To find the biaxial strain in the (001) plane that brings the density of Ni2SiGe (Pmc2_1) to 7.63 g/cm³ (tolerance 0.02 g/cm³), we ran a series of LDA calculations in Quantum ESPRESSO. Only the settings -3, -1.5, 0, +1.5 and +3 % are accessible in the present set of runs.

We started at 0 %, which gives 7.46 g/cm³. At this stage the result was too low. It is known that stretching a crystal usually lowers its density, so -1.5 % was chosen next, giving 7.55 g/cm³. From a straight line through the two most recent points, the target lies at roughly -2.8 %. At -3 %, the closest setting available, we obtain 7.64 g/cm³. This meets the target: at -3 %, the value is 7.64 g/cm³, after three runs in total.